### How the biaxial strain in the (001) plane must be set to reach the wanted volume per atom in Si3GeC2 (Cm)

Problem: at which biaxial strain in the (001) plane does the volume per atom of Si3GeC2 (Cm) reach 13.12 Å³, to within 0.02 Å³? This is answered by calculations with r2SCAN in VASP 6.6.1. Restrict the search to -0.75, 0, +0.75 and +1.5 %, since these are the only settings at which runs can be carried out.

At 0 % the result is 13.23 Å³. The value so far is too high. Since stretching a crystal usually gives it more volume, the next setting to try is -0.75 %, which gives 13.11 Å³. That lies within the tolerance, and the search is complete after two runs.